Which of 11 crystals with the Heusler structure has a Young's modulus of 46.43 GPa, within 5.00 GPa? The Young's modulus is calculated with r2SCAN in GPAW 26.7.0, one candidate at a time. The table below collects the volume per atom of the candidates, as found in earlier calculations.

\begin{tabular}{lr}
\hline
candidate & volume per atom (Å³) \\
\hline
Hf2CoPd & 17.2 \\
LiIr2Si & 12.1 \\
MnPd2Sb & 16.8 \\
LiIn2Rh & 17.0 \\
LiNi2Sn & 13.2 \\
Mg2MnIn & 20.2 \\
Cs2IBr & 45.1 \\
LiGa2Co & 12.3 \\
LiAg2Sn & 18.2 \\
Li2TlPb & 21.4 \\
LiMgPd2 & 14.5 \\
\hline
\end{tabular}

Since earlier results for crystals with the Heusler structure show that those with a larger volume per atom mostly have a lower Young's modulus, the volume per atom of each candidate offered a guide to where its Young's modulus would lie.

LiIr2Si is calculated first. Its Young's modulus is 345.62 GPa. With the value too high, a candidate with a larger volume per atom follows. Cs2IBr, whose volume per atom is 45.1 Å³, gives 17.06 GPa. The result is too low. Turning to a smaller volume per atom, the next candidate is Li2TlPb (21.4 Å³), which gives 31.47 GPa. The result lies below the target. The next candidate therefore has a smaller volume per atom: Mg2MnIn, at 20.2 Å³, which gives 46.95 GPa. This is the crystal sought, since its result meets the target of 46.43 GPa.